So, for WMoN2 (Pmm2), we're looking for the biaxial strain in the (010) plane where the strain normal to the plane comes out at 0.4 %, within 0.1 %. Each run is an LDA calculation in Quantum ESPRESSO. Here the choice is fixed in advance: a run is possible at -1, -0.5, +0.5 and +1 % and at no other setting.

Starting with +1 %, the result is -0.7 %.

So far the result is too low. We know that a crystal that is stretched in a plane usually gets thinner across it. That points us to -0.5 %, which comes out at 0.4 %. That is within the tolerance, so we stop.